I want the biaxial strain in the (0001) plane at which Sb2TeSe2 (R3m) has a mean nearest-neighbour distance of 2.9099 Å, to within 0.0010 Å. The runs are PET-MAD-S 1.6+D3(BJ) calculations in UPET. I can only run the calculations at -1, 0, +1 and +2 %.

I start at -1 %, which gives 2.8928 Å. The last result is too low, and stretching a crystal usually moves its atoms apart. I therefore chose +1 % as the next setting. Result: 2.9100 Å. The result matches the target of 2.9099 Å closely enough, so I end the search.